## Finding the biaxial strain in the (0001) plane at which Zr3Si3N8 (R3) reaches a set band gap

Using TPSS in Quantum ESPRESSO, runs at several settings of biaxial strain in the (0001) plane are made until the band gap of Zr3Si3N8 (R3) lies within 0.010 eV of 2.592 eV. All structures come from an earlier relaxation with PBEsol, a different method. Only the following settings are available: -4.5, -3, -1.5 and 0 %.

Starting at −4.5 %, the result is 2.819 eV. At the outermost setting the value was already too high. The remaining settings therefore all lie on one side, and −1.5 % comes next, giving 2.660 eV. By a linear estimate from the last two runs, the target lies near −0.2 %. The closest setting available, 0 %, gives 2.591 eV. That result is close enough to the target of 2.592 eV, and the search stops after three runs.